**Finding a crystal with a wanted electron affinity among films that contain oxygen**

This search goes through 14 films that contain oxygen to find one with an electron affinity of 4.68 eV, within 0.10 eV. The electron affinity is calculated with WC in SIESTA 5.4.2, one candidate at a time. These calculations start from structures that had already been relaxed with PBE. From earlier calculations we already know the band gap of each candidate. The table lists them.

<table>
<tr><th>candidate</th><th>crystal structure</th><th>film</th><th>band gap (eV)</th></tr>
<tr><td>HfTiO4(010)</td><td>P2_1/m</td><td>3.6 Å</td><td>3.7</td></tr>
<tr><td>VMnO4(100)</td><td>Pmn2_1</td><td>5.7 Å</td><td>0.4</td></tr>
<tr><td>KCaCO3F(11-20)</td><td>P-6m2</td><td>5.2 Å</td><td>4.4</td></tr>
<tr><td>YAlO3(11-20)</td><td>R-3c</td><td>8.0 Å</td><td>3.9</td></tr>
<tr><td>AlInCdO4(11-20)</td><td>R3m</td><td>8.4 Å</td><td>1.1</td></tr>
<tr><td>Ge2N2O(010)</td><td>Cmc2_1</td><td>11.7 Å</td><td>1.6</td></tr>
<tr><td>Bi4PClO4(010)</td><td>C2/m</td><td>3.9 Å</td><td>1.1</td></tr>
<tr><td>Y2Si2SeO6(110)</td><td>–</td><td>11 Å, Se at the surface</td><td>3.9</td></tr>
<tr><td>MgZn2HgO4(11-20)</td><td>P3m1</td><td>8.4 Å</td><td>0.8</td></tr>
<tr><td>Ba2ZnMoO6(110)</td><td>Fm-3m</td><td>8.7 Å</td><td>1.6</td></tr>
<tr><td>SrCuO2(001)</td><td>Cmcm</td><td>4.0 Å</td><td>0.4</td></tr>
<tr><td>CrO2(001)</td><td>P4_2/mnm</td><td>4.4 Å</td><td>0.6</td></tr>
<tr><td>GaInO3(0001)</td><td>R-3</td><td>9.5 Å</td><td>1.7</td></tr>
<tr><td>TiO2(001)</td><td>Pnma</td><td>18.1 Å</td><td>2.4</td></tr>
</table>

Earlier results for films that contain oxygen show that those with a larger band gap mostly have a smaller electron affinity. We can use this to guide the choice.

As a first try, KCaCO3F(11-20) gives 0.94 eV.

This is too low, so a crystal with a smaller band gap is taken next: VMnO4(100), with 0.4 eV. It gives 5.28 eV.

The value lies above the target. A crystal with a larger band gap is therefore next: AlInCdO4(11-20), whose band gap is 1.1 eV. It gives 4.78 eV.

Here we have found the crystal we wanted, after three runs.